The aim is to find which of 9 crystals that contain magnesium has an effective hole mass of 2.681 mₑ, within 0.050 mₑ. The effective hole mass is calculated with mBJ in VASP, one candidate at a time. The crystal structures were relaxed beforehand with r2SCAN. From earlier calculations, the candidates have the following minimum direct gaps.

\begin{tabular}{lrr}
\hline
candidate & structure & minimum direct gap (eV) \\
\hline
MgCdHgSe3 & P3m1 & 1.253 \\
MgZn2SeS2 & I-4m2 & 3.530 \\
Mg2SiGeO6 & R3 & 6.920 \\
MgScGaO4 & R3m & 5.428 \\
MgSnS3 & Cm & 1.613 \\
Mg2Zn2CdO5 & R3m & 1.980 \\
Mg3P2 & P-3m1 & 2.715 \\
MgCdSeS & Pmm2 & 2.937 \\
MgZn2GaInO6 & Pm & 2.386 \\
\hline
\end{tabular}

Earlier results for crystals that contain magnesium show that those with a larger minimum direct gap mostly have a larger effective hole mass, which guides the choice. The search begins with Mg2Zn2CdO5, at 1.334 mₑ. Too low, so we move to a larger minimum direct gap: MgScGaO4, with 5.428 eV, gives 1.683 mₑ. The value is below the target. A candidate with a larger minimum direct gap, Mg2SiGeO6 at 6.920 eV, gives 2.708 mₑ. With the target of 2.681 mₑ met within tolerance, this crystal ends the search. In total, three runs were made.